This search goes through 8 crystals of space group I4_1md to find one whose band gap is 3.005 eV, within 0.080 eV. Candidates are run one at a time with HSE06 in VASP 6.6.1. The geometries used here come from an earlier relaxation with PBE. We already have the mean atomic mass for all candidates, as listed here.

| candidate | mean atomic mass (u) |
|---|---|
| NbN | 53.5 |
| TiGeO4 | 30.7 |
| GeSnO4 | 42.6 |
| Ba2S3 | 74.2 |
| TaN | 97.5 |
| TiSnO4 | 38.4 |
| B2TeS2 | 42.7 |
| Ba2Te3 | 131.5 |

To choose the next candidate, the workflow relies on earlier results for crystals of space group I4_1md: in these, a higher mean atomic mass mostly comes with a smaller band gap.

We start with B2TeS2, which gives 2.687 eV.

The result is below the target. We move to a crystal with a lower mean atomic mass, TiGeO4 at 30.7 u, and obtain 3.014 eV.

This crystal therefore meets the target of 3.005 eV, and the search is complete after two runs.